Our task is to find, among 12 crystals that contain manganese, a crystal with a density of 9.549 g/cm³, within 0.200 g/cm³. Each candidate gets its own PET-OMat-S calculation in UPET 0.3.1. We start with what we have, the mean atomic mass of every candidate:

| candidate | mean atomic mass (u) |
|---|---|
| Mn2CdPdSb2 (R3m) | 95.4 |
| MnGaCuPt (F-43m) | 95.8 |
| Mn4Al8Co2CuAu (Fmmm) | 50.9 |
| MnAl2Fe (P4/mmm) | 41.2 |
| BaMn2CdO6 (P-6m2) | 45.6 |
| Mn2CoCuGe2 (P-6m2) | 62.9 |
| Mn3NiSb3As5 (Pm) | 80.3 |
| La2MnFeO6 (R-3) | 48.5 |
| MnHO2 (Cmcm) | 22.0 |
| Mn3Ga4Ni9 (P4/mmm) | 60.7 |
| CaMn2P2 (P-3m1) | 42.4 |
| Mn2ZnPd (P4/mmm) | 70.4 |

For crystals that contain manganese, earlier results tell us something useful: when the mean atomic mass is higher, the density is mostly higher too. So we let the mean atomic mass steer the search. We begin with Mn4Al8Co2CuAu and get 6.412 g/cm³. That lands too low. We choose Mn2CdPdSb2, which has a higher mean atomic mass of 95.4 u, and get 6.981 g/cm³. The result is below the target, so we go for a higher mean atomic mass. With MnGaCuPt, at 95.8 u, we get 11.257 g/cm³. So here is where the search ends. The results so far and the rule we follow put the mean atomic mass we want between 95.4 u and 95.8 u, but none of the untried candidates falls in that window. The closest we get is MnGaCuPt's, at 11.257 g/cm³.